The biaxial strain in the (100) plane at which SiO2 (Cmcm) has a volume per atom of 18.909 Å³ (tolerance 0.020 Å³) is determined from a series of PET-OMAD-S calculations with UPET. Calculations are available only at -0.5, 0, +0.5 and +1 %.

Starting at 0 %, the value obtained is 18.854 Å³. The value falls short of the target. One run does not show which way to go, so the next is at +1 %, giving 18.514 Å³. The change went against the target, so the next setting, −0.5 %, lies on the other side. It gives 18.920 Å³. The deviation from the target 18.909 Å³ is within the tolerance, so the search stops here.